The target is a mean nearest-neighbour distance of 2.5563 Å for Cd3HgSe2S2 (Pmm2), within 0.0010 Å, and the setting to find is the biaxial strain in the (100) plane. The runs used PBEsol in GPAW. We can only run the calculations at -1.5, -0.75, 0, +0.75 and +1.5 %.

The first setting is 0 %. The result is 2.5678 Å. The value so far is too high. Since stretching a crystal usually moves its atoms apart, the next run was −1.5 %, which gave 2.5560 Å. That is within the tolerance of the target, so the search ends here.